The pressure is sought at which BiFeO3 (R3c) has a lattice parameter a of 5.523 Å, within 0.003 Å, using calculations with PBEsol+U in VASP. No settings other than 0, 1.5, 3, 4.5 and 6 GPa were accessible to the calculations.

Starting at 0 GPa, the result is 5.537 Å.

It is known that pressure usually shortens the lattice parameters. As the current value is too high, the next run uses 1.5 GPa and gives 5.523 Å.

The result meets the target of 5.523 Å within the tolerance, so the search stops here.